# Searching crystals that contain aluminium for a chosen elastic constant C44

The aim was to find, among 15 crystals that contain aluminium, one whose elastic constant C44 is 47.7 GPa to within 3.0 GPa, calculating candidates one after another with PET-MAD-S 1.6 in UPET 0.3.1. Earlier calculations provide the volume per atom for the candidates, as summarised in the table.

```json
[
  {"candidate": "Sc3Al3Ga2N8", "structure": "P3m1", "volume per atom (Å³)": 12.106},
  {"candidate": "AlCuSn2P4", "structure": "I-4", "volume per atom (Å³)": 22.098},
  {"candidate": "CaAlAs", "structure": "P3m1", "volume per atom (Å³)": 24.349},
  {"candidate": "Ti3AlGe2", "structure": "P6_3/mmc", "volume per atom (Å³)": 17.654},
  {"candidate": "AlGaIn4N6", "structure": "P3m1", "volume per atom (Å³)": 13.964},
  {"candidate": "AlP", "structure": "rock salt", "volume per atom (Å³)": 16.168},
  {"candidate": "AlInBN3", "structure": "P3m1", "volume per atom (Å³)": 10.576},
  {"candidate": "Y2ScAlGa4N8", "structure": "P3m1", "volume per atom (Å³)": 13.237},
  {"candidate": "AlGa2In3P6", "structure": "P3m1", "volume per atom (Å³)": 23.016},
  {"candidate": "GaAlAs2", "structure": "P3m1", "volume per atom (Å³)": 22.893},
  {"candidate": "Al4As3P", "structure": "R3m", "volume per atom (Å³)": 22.302},
  {"candidate": "InAlN2", "structure": "P4/mmm", "volume per atom (Å³)": 10.626},
  {"candidate": "Al4Sb3As", "structure": "R3m", "volume per atom (Å³)": 27.847},
  {"candidate": "Al2Pd", "structure": "antifluorite", "volume per atom (Å³)": 17.261},
  {"candidate": "LaScAlN3", "structure": "P3m1", "volume per atom (Å³)": 12.342}
]
```

The choice is guided by earlier results for crystals that contain aluminium, in which a larger volume per atom mostly came with a lower elastic constant C44.

1. A first calculation for Al4Sb3As yields an elastic constant C44 of 27.0 GPa.
2. The value is below the target, and the next candidate therefore has a smaller volume per atom. For CaAlAs, with 24.349 Å³, the result is 37.3 GPa.
3. Joining the last two results by a straight line suggests a volume per atom of roughly 20.817 Å³. The closest remaining candidate is AlCuSn2P4, at 22.098 Å³, which yields 49.4 GPa.

The result falls within the tolerance, so this is the crystal the search was looking for.